# SiC (P3m1): adjusting the strain along [0001] under uniaxial stress to set the band gap

To find the strain along [0001] under uniaxial stress at which SiC (P3m1) has a band gap of 2.099 eV (within 0.007 eV), I ran r2SCAN calculations in Quantum ESPRESSO. All geometries come from an earlier relaxation with PBEsol. Calculations can only be done at 0, +1, +2 and +3 %.

Starting at 0 %, the result is 2.116 eV. The opening run was at the limit of the settings and gave too high a value. All other settings are therefore on the same side, and +2 % came next. It returned 2.038 eV. With the target between the values at 0 % and +2 %, the next setting is +1 %. The result there is 2.079 eV. Settings 0 % and +1 % are neighbours, and their results enclose 2.099 eV. Neither is close enough. The nearest result is 2.116 eV, from 0 %. Drawing a straight line between the two, the target would be reached near +0.5 %.